Search for a surface energy target among films that contain antimony

Problem: which of 12 films that contain antimony has a surface energy of 0.522 J/m² within 0.040 J/m²? The surface energy is calculated one candidate at a time with r2SCAN in VASP 6.6.1.

For each candidate, the mean nearest-neighbour distance is available from earlier calculations. The values are these:

| candidate | crystal structure | film | mean nearest-neighbour distance (Å) |
|---|---|---|---|
| KNi2Sb2P2(100) | Immm | 12.6 Å | 2.4244 |
| Ga2InSbAs2(100) | Imm2 | 8.4 Å | 2.5103 |
| Al2GaSb3(11-20) | P3m1 | 8.7 Å | 2.6543 |
| CaZrNi2Sb2(11-20) | R3m | 4.3 Å | 2.4954 |
| InSb(11-20) | wurtzite | 4.6 Å | 2.7877 |
| Ga4CdSb4S(11-20) | R3m | 6.4 Å | 2.5612 |
| NiCuSb2(10-10) | P-3m1 | 3.5 Å | 2.5330 |
| KSbS2(001) | C2/c | 14.6 Å | 2.6141 |
| Al4SbAs3(010) | Cm | 4.1 Å | 2.4186 |
| RhSbS(001) | P2_13 | 6.0 Å | 2.3816 |
| AlIn2SbAs2(010) | Imm2 | 6.4 Å | 2.6111 |
| NaSbO3(11-20) | R-3 | 10.7 Å | 2.0281 |

Earlier results for films that contain antimony show that those with a larger mean nearest-neighbour distance mostly have a lower surface energy. This guides the choice of the next candidate.

1. KNi2Sb2P2(100) is calculated first. Its surface energy is 0.840 J/m².
2. The result exceeds the target. The next candidate has a larger mean nearest-neighbour distance: KSbS2(001) (2.6141 Å), giving 0.172 J/m².
3. From a straight line through the two latest results, the mean nearest-neighbour distance sought is about 2.5147 Å, so Ga2InSbAs2(100), whose mean nearest-neighbour distance of 2.5103 Å is nearest among those remaining, is calculated next. It gives 0.519 J/m².

With this result the crystal matches the target of 0.522 J/m² within the tolerance, and the search stops.